We look for the biaxial strain in the (0001) plane that gives Ba3SrTa2O9 (P-3m1) a volume per atom of 14.690 Å³, within 0.020 Å³, using LDA calculations in VASP. Keep in mind that calculations are possible at -4.5, -3, -1.5 and 0 % only.

At 0 %, the first run gives 14.978 Å³.

So far the result is too high, and it is known that stretching a crystal usually gives it more volume. The search therefore continues with -3 % and obtains 14.692 Å³. With this, the result is within the tolerance and we stop after two runs.